# Selecting one of the crystals that contain antimony by its volume per atom

To find which of 9 crystals that contain antimony has a volume per atom of 10.9 Å³ within 0.6 Å³, I calculated the candidates one by one with CHGNet 0.3.0 in the chgnet package. The mean atomic mass of each candidate is already known and is listed in the following table.

```
candidate    structure  mean atomic mass (u)
AlGa2Sb3         I-4m2                  88.6
Al2SbP            P3m1                  51.7
BaSb2O6          P-31m                  53.0
YSb          rock salt                 105.3
Ge2Sb2Te5           Cm                 114.1
CrSb2           I4/mcm                  98.5
Li2Ni3SbO8        R-3m                  31.4
GaInSb2           P3m1                 107.0
Al5GaSb2As4         P1                  62.3
```

Among crystals that contain antimony, a higher mean atomic mass has mostly gone with a larger volume per atom in earlier results, and I chose candidates accordingly.

The volume per atom of YSb, the first candidate, is 30.0 Å³. Since the result exceeds the target, the next candidate has a lower mean atomic mass. I took Al2SbP (51.7 u) and obtained 24.5 Å³. The value is above the target. Moving to a lower mean atomic mass, I calculated Li2Ni3SbO8, whose mean atomic mass is 31.4 u, and found 10.6 Å³. This crystal is therefore the one I was looking for.